**The share of As replaced by N at which GaInAs2 (P-4m2) attains a chosen volume per atom**

Here the question is at which share of As replaced by N the volume per atom of GaInAs2 (P-4m2) comes to 21.980 Å³ (within 0.600 Å³). Calculations with PET-OMAD-S in UPET 0.3.1 provide the answer. Runs are available at 0, 25, 50, 75 and 100 % and at no other settings.

Beginning at 50 %, we find 18.408 Å³. This is too low, and a single run does not tell us which way to go, so we made a second run at 25 %. It gives 21.735 Å³. The result falls within the tolerance, so this setting is the one we keep.